This search looked for the strain along [110] under uniaxial stress that brought the volume per atom of InSb (zinc blende) to 35.20 Å³, with a tolerance of 0.04 Å³, using PET-MAD-S 1.6 in UPET. The workflow allowed runs at 0, +1.2, +2.4 and +3.6 % and at no other settings.

At 0 %, the first run gave 34.96 Å³. The current value was too low, and stretching a crystal usually gives it more volume. Accordingly, +1.2 % was chosen as the next setting. Its run gave 35.13 Å³. Since the last step had not gone far enough, the next run went on to +3.6 %. It gave 35.47 Å³. Because the target lay between the results for +1.2 % and +3.6 %, the search continued at +2.4 %. This gave 35.31 Å³. No available setting met the tolerance. Settings +1.2 % and +2.4 % were neighbours whose results bracketed the target of 35.20 Å³, yet both fell outside the tolerance. The closest result, 35.13 Å³, came from +1.2 %. Linear interpolation between them placed the target at about +1.7 %.